Strain along [010] under uniaxial stress as a control on the mean nearest-neighbour distance of ZnSiN2 (Pna2_1)

The task is to find the strain along [010] under uniaxial stress at which ZnSiN2 (Pna2_1) has a mean nearest-neighbour distance of 1.8282 Å, to within 0.0008 Å. The calculations use PBE in VASP. The choice of settings is limited to -1.5, 0, +1.5 and +3 %.

The first run, at +3 %, gives 1.8379 Å. It is known that stretching a crystal usually moves its atoms apart. The value so far is too high, so the next run uses 0 %, with a result of 1.8278 Å.

The value is close enough to the target, so the search ends after two runs. For exactly 1.8282 Å, interpolation between the runs gives a setting of about +0.12 %.